Which of 10 crystals of three elements has an elastic constant C12 of 44.9 GPa, within 5.0 GPa? The elastic constant C12 is calculated with PBE in GPAW 26.7.0, one candidate at a time. Earlier calculations give the volume per atom of each candidate, listed below.

| candidate | structure | volume per atom (Å³) |
|---|---|---|
| K2MgI4 | I4/mmm | 43.5 |
| YCuS2 | I-42d | 23.5 |
| KSbS2 | R-3m | 26.5 |
| VCoSi | half-Heusler | 13.3 |
| V2RuW | Heusler | 14.1 |
| LiZnAs | half-Heusler | 17.7 |
| Ta2VC3 | P-3m1 | 10.5 |
| Ge4Te3S | R3m | 26.7 |
| CrPbO3 | cubic perovskite | 11.7 |
| ZrGeO4 | I-4m2 | 12.7 |

Earlier results for crystals of three elements show that those with a larger volume per atom mostly have a lower elastic constant C12. This trend guides the choice of candidates, and it applies only to crystals of three elements. The search begins with VCoSi, whose elastic constant C12 comes out at 128.7 GPa. This is too high, so a crystal with a larger volume per atom is next: KSbS2, with 26.5 Å³. It gives 20.6 GPa. A straight line through the last two results puts the target at a volume per atom of about 23.5 Å³. YCuS2 comes nearest among those left (23.5 Å³) and gives 53.0 GPa. Search ended without a match. The results so far and the search rule place the wanted crystal at a volume per atom between 23.5 Å³ and 26.5 Å³, but none of the untried candidates falls in that range. The closest result was that of YCuS2, at 53.0 GPa.